A width of the top valence band of 1.87 eV, within 0.03 eV, is targeted for InSe (P6_3/mmc) by varying the pressure. All runs were made in the unnamed code with r2SCAN+rVV10. Calculations can be carried out at -1, 0, 0.9, 2.1, 4.5 and 22.5 GPa only.

The initial run was done at 0 GPa and yields 1.76 eV.

As the result is too low and the direction is not yet clear from one point, 2.1 GPa was tried as well. This gives 1.89 eV.

With 1.89 eV at 2.1 GPa, the target of 1.87 eV is met. In total, two runs were needed.